Among 13 single layers, one with an electron affinity of 2.8 eV, within 0.1 eV, is sought. The electron affinity is obtained with r2SCAN in the unnamed code, one candidate per run.

Earlier calculations give the band gap for every candidate, as shown in the following table.

| candidate | band gap (eV) |
|---|---|
| Bi2Se2O | 1.142 |
| AsTeCl | 2.190 |
| MgB2H8 | 6.175 |
| WTe2 | 1.113 |
| Y2MgH8 | 3.196 |
| HfTe2I2 | 1.406 |
| ThTe2I2 | 1.772 |
| Hf3SeS5 | 1.443 |
| MgCdCl4 | 4.960 |
| MgCdBr4 | 4.102 |
| MgCdI4 | 2.809 |
| InCl3 | 4.583 |
| AlN | 3.462 |

The candidates are single layers. For such single layers, earlier results link a larger band gap with a smaller electron affinity in most cases. The choice relies on this link.

Starting with ThTe2I2, the result is 4.0 eV.

Since the value is above the target, a crystal with a larger band gap is chosen next. This is InCl3 (4.583 eV), which gives 4.0 eV.

Above target. Next is MgB2H8, chosen for its larger band gap (6.175 eV), with the result 2.8 eV.

The value falls inside the tolerance. This is the crystal the search was for.